The target was a volume per atom of 16.86 Å³, within 0.01 Å³, for PdPt3Ge4 (Pm), to be reached by choosing the strain along [010] under uniaxial stress. The calculations were done with PBE in VASP 6.6.1. No runs were possible at settings other than -2, -1, 0, +1 and +2 %.

The first calculation was done at 0 % and gave 16.82 Å³. At this point the result was too low. It is known that stretching a crystal usually gives it more volume, so the search moved to +2 %. This gave 16.91 Å³. From the last two runs, a linear estimate placed the target near +0.9 %. The closest setting that could be used was +1 %, where the value was 16.86 Å³. Since this lay within the tolerance, the search was complete.